### Searching crystals that contain oxygen for a set elastic constant C33

We searched 8 crystals that contain oxygen for an elastic constant C33 of 61 GPa within 6 GPa, running LDA in SIESTA 5.4.2 on one candidate at a time. Values of volume per atom for all candidates were already available from earlier calculations:

```
candidate  structure  volume per atom (Å³)
Na3LiO2         R-3m                17.229
IrO2          rutile                10.293
BaSnO2          P4mm                17.218
BaSrW2O8         I-4                14.864
SnPbO2          P4mm                17.901
LiIn3O2         R-3m                18.792
ZnCdO2          P3m1                13.378
MgZnO2          P3m1                11.510
```

We relied on a trend seen earlier for crystals that contain oxygen, where those with a larger volume per atom mostly had a lower elastic constant C33. The first candidate was IrO2, with an elastic constant C33 of 729 GPa. The result was above the target, so SnPbO2 came next, at a larger volume per atom of 17.901 Å³. It gave 34 GPa. Following a straight line through the last two points to a volume per atom of about 17.605 Å³, we chose Na3LiO2 (17.229 Å³). The result was 63 GPa. With this result the crystal was identified, and the search was complete.